Target: a Fermi velocity of 3.887 ×10⁵ m/s ± 0.006 ×10⁵ m/s for Rh (hcp). Setting varied: pressure. Method: r2SCAN, run in GPAW 26.7.0. The accessible settings are limited to 0, 1.5, 3, 4.5 and 6 GPa.

The search starts at 0 GPa, which gives 3.822 ×10⁵ m/s. With the first run at the edge of the range already too low, the remaining candidates all lie on one side. The next is 3 GPa, with 3.886 ×10⁵ m/s. This lies within the tolerance of the target, so no further run is needed. Total: two runs.